The aim is to find, among 11 crystals of three elements, a crystal with a volume per atom of 19.24 Å³, to within 0.60 Å³. Each candidate is calculated in turn with PET-OMAD-S in UPET 0.3.1.

Below, I list the known mean atomic mass of every candidate.

| candidate | structure | mean atomic mass (u) |
|---|---|---|
| LiNbS3 | Amm2 | 39.2 |
| Sc2GaAg | P4/mmm | 66.9 |
| SrLaGe4 | P6/mmm | 86.2 |
| Zn5CdO6 | Cm | 44.6 |
| WTeO6 | P4/mmm | 50.9 |
| CsAsBr4 | Cmmm | 87.9 |
| K2SnCl6 | P2_1/c | 45.5 |
| Ga6AsP5 | Cm | 54.0 |
| SnPb2S3 | Immm | 104.9 |
| Si4GeC3 | Cm | 27.6 |
| VIrO4 | Cmmm | 51.2 |

For crystals of three elements, earlier results show mean atomic mass and volume per atom mostly rising together: a higher mean atomic mass usually means a larger volume per atom. I pick candidates accordingly.

My first run is for WTeO6. The volume per atom is 14.34 Å³.

The result is below the target. Next is Sc2GaAg, whose mean atomic mass is higher at 66.9 u. It gives 18.84 Å³.

It matches the target of 19.24 Å³, and I stop after two runs.